Which of the crystals that contain silicon has the wanted effective hole mass?

Using VASP 6.6.1 with mBJ, we calculate the effective hole mass of 16 crystals that contain silicon one at a time until one comes within 0.100 mₑ of 1.858 mₑ. The structures used here come from a prior relaxation with PBEsol.

Earlier calculations give the minimum direct gap of each candidate, as listed below.

| candidate | structure | minimum direct gap (eV) |
|---|---|---|
| SnSiO4 | Pmn2_1 | 3.5 |
| Si2SnC3 | I-4m2 | 2.6 |
| Mg2SiGeO6 | R3 | 6.8 |
| HfTiSiGeO8 | I-4m2 | 3.7 |
| Hf2SiGeO8 | Cmm2 | 4.7 |
| SiGe3O8 | R-3 | 3.2 |
| SiCO4 | Cmmm | 3.3 |
| TiSi2SnO8 | I-4m2 | 3.9 |
| ZrSiC2 | P6_3mc | 1.2 |
| Zr3SiO8 | C2/m | 3.7 |
| SiC | zinc blende | 5.5 |
| ZnSiAs2 | I-42d | 1.8 |
| Si3GeAs4SeO | P1 | 1.1 |
| Si2SnPbO8 | Imm2 | 2.5 |
| YTaSi2O8 | I-4m2 | 4.9 |
| SiGeSn2O8 | Pmmm | 2.9 |

For crystals that contain silicon, a larger minimum direct gap has mostly gone along with a larger effective hole mass in earlier results. That trend guides which candidate to try. We begin with ZrSiC2, whose effective hole mass comes out as 0.349 mₑ. Since the result is below the target, the next candidate should have a larger minimum direct gap. We pick SiCO4 (3.3 eV), which gives 1.918 mₑ. That makes it the crystal the search was after, and it ends after two runs.